The task: find one of 9 crystals that contain molybdenum whose formation energy is −2.170 eV/atom, within 0.030 eV/atom. We calculate candidates one by one with PBE in GPAW.

For all candidates the mean atomic mass is known in advance. Here it is:

```
candidate  structure  mean atomic mass (u)
CoMo3           R-3m                    87
Ti2VMoSi4       Pmm2                    44
NbVMo2O8        Cmm2                    39
WMo3          P4/mmm                   118
Hf3MoSi4          Pm                    93
W2MoSi5Ge         Cm                    75
TaMo3As4       P-6m2                    96
Ta2Co3Mo3       Amm2                   103
HfVMoSi6          P2                    55
```

Earlier results for crystals that contain molybdenum show that those with a higher mean atomic mass mostly have a higher formation energy. We use this to guide the choice. W2MoSi5Ge goes first. It gives −0.309 eV/atom. This is too high. So we pick a crystal with a lower mean atomic mass: Ti2VMoSi4, with 44 u. It gives −0.384 eV/atom. We need a lower value, so we move to a lower mean atomic mass. NbVMo2O8 has 39 u and gives −2.156 eV/atom. That matches the target of −2.170 eV/atom, and we stop here after three runs.